For MgZnPt (Imma), the question is which share of Mg replaced by In brings the lattice parameter a to 4.9667 Å within 0.0030 Å. Calculations with PBEsol in VASP 6.6.1 were used to find out. In practice, runs were possible at the following settings and no others: 0, 25, 50, 75 and 100 %.

At 0 %, the first calculation gives 4.9459 Å. The first run used the setting at one end of the available range, and the value it gave was too low. This meant that only the settings on one side of it were left to try, so the next run used 25 %, which gave 4.9601 Å.

The last step went the right way but not far enough, so the next run was further on, at 75 %. It gives 5.0275 Å. The target lies between the results at 25 % and 75 %, so the next run was at 50 %, between the two. It gives 4.9745 Å. None of the available settings met the tolerance. The target, 4.9667 Å, lies between the results for 25 % and 50 %, two neighbouring settings, and 25 % comes closest with 4.9601 Å. Drawing a straight line between the two results gives an estimate of about 36 % for the target.